## Which of the films with (11-20) faces has the wanted ionisation energy

The task: among 12 films with (11-20) faces, find one with an ionisation energy of 5.609 eV, give or take 0.050 eV. Each candidate is calculated separately with PBEsol+D3(BJ), using VASP 6.6.1. The structures used here were relaxed beforehand with PBEsol. From earlier calculations we already know the band gap of every candidate:

| candidate | crystal structure | film | band gap (eV) |
|---|---|---|---|
| AlGaInP3(11-20) | P3m1 | 7.9 Å | 1.268 |
| MgZnSe2(11-20) | R3m | 8.2 Å | 2.263 |
| ZnSiN2(11-20) | P3m1 | 6.1 Å | 1.316 |
| Al3InSb3As(11-20) | R3m | 13.0 Å | 0.344 |
| GaInBiAs(11-20) | R3m | 11.0 Å | 0.315 |
| SiGe2Pb(11-20) | R3m | 4.2 Å | 0.278 |
| GaBSb2(11-20) | R3m | 8.0 Å | 0.269 |
| Zn2TeS(11-20) | P3m1 | 6.1 Å | 2.101 |
| AlBN2(11-20) | P3m1 | 7.1 Å | 2.470 |
| InBAsP(11-20) | P3m1 | 3.7 Å | 1.014 |
| Cd2AsBr(11-20) | P3m1 | 4.4 Å | 1.907 |
| ZnS(11-20) | R3m | 7.6 Å | 2.628 |

For films with (11-20) faces, earlier results show the band gap and the ionisation energy mostly rising together, so a larger band gap suggests a higher ionisation energy. That guides our choice.

As a first try we take ZnSiN2(11-20). The calculated ionisation energy is 5.426 eV.

Since the result is too low, Cd2AsBr(11-20) comes next. Its band gap of 1.907 eV is larger. The calculation gives 5.586 eV.

That matches the target of 5.609 eV, so the search ends with this crystal.